Suppose we want the minimum direct gap of SnPbBi2O6 (R3) to be 2.436 eV, within 0.004 eV. At which biaxial strain in the (10-10) plane does this happen? We find out through calculations with RPBE, run in SIESTA. It is important to know that the atomic positions and cell shapes came from an earlier relaxation with LDA. Only -1, 0, +1 and +2 % are available as settings for the runs, and any answer must be chosen from among them.

The first run is made at 0 % and gives a value of 2.384 eV. So far the result is too low. With only one point we do not know which way the setting should move, so a second run at -1 % follows, giving 2.346 eV. A straight line through the last two runs reaches the target at about +1.4 %. The nearest setting available is +1 %, and it gives 2.421 eV. That step helped, though not enough. Going further, to +2 %, we get 2.433 eV. This is close enough to 2.436 eV to count as a match, so no further runs are needed. In total we made four runs.